Picking one of the crystals of space group P4/mmm by its formation energy

The question was which of 9 crystals of space group P4/mmm had a formation energy of −2.2452 eV/atom, within 0.0900 eV/atom. I calculated the formation energy for one candidate at a time with PBE in Quantum ESPRESSO 7.5.

The mean nearest-neighbour distance of each candidate was already known from earlier calculations:

| candidate | mean nearest-neighbour distance (Å) |
|---|---|
| GaHF2 | 1.814 |
| NbMo | 2.782 |
| K2GaAuI6 | 3.097 |
| Sr2NbAlO6 | 2.102 |
| HfSnPb2O6 | 2.237 |
| CsRbH2 | 3.128 |
| Cu6PbSb | 2.752 |
| La2PtSiO6 | 2.021 |
| CaFeO2 | 2.074 |

For crystals of space group P4/mmm, a larger mean nearest-neighbour distance had mostly gone with a higher formation energy in earlier results. I chose candidates with that in mind.

The search began with CsRbH2, for which I got −0.1632 eV/atom.

That was too high, so I took a crystal with a smaller mean nearest-neighbour distance next: HfSnPb2O6, with a mean nearest-neighbour distance of 2.237 Å. It gave −1.9366 eV/atom.

A straight line through the last two results put the target at a mean nearest-neighbour distance of about 2.082 Å. Of the crystals left, CaFeO2 came nearest (2.074 Å), and it gave −2.0044 eV/atom.

Since the value was too high, I went for La2PtSiO6, with a smaller mean nearest-neighbour distance of 2.021 Å. It came out at −2.2483 eV/atom.

That matched the target of −2.2452 eV/atom within the tolerance, which made this crystal the answer.